Finding the share of Hf replaced by Zr at which Hf2N2O (Cm) reaches a target mean nearest-neighbour distance

For Hf2N2O (Cm), which share of Hf replaced by Zr brings the mean nearest-neighbour distance to 2.139 Å, within 0.002 Å? We calculate it with MACE-MPA-0+D3(BJ), using MACE 0.3.16. Any run has to use one of 0, 16.7, 50, 83.3 and 100 %. Settings in between are not available.

Starting from 83.3 %, we obtain 2.135 Å. Too low, and with a single point the direction is unclear. A second run at 16.7 % gives 2.111 Å. A straight line through the last two runs reaches the target at about 94 %. The nearest available setting is 100 %, and it gives 2.140 Å. That is inside the tolerance. No further runs are needed.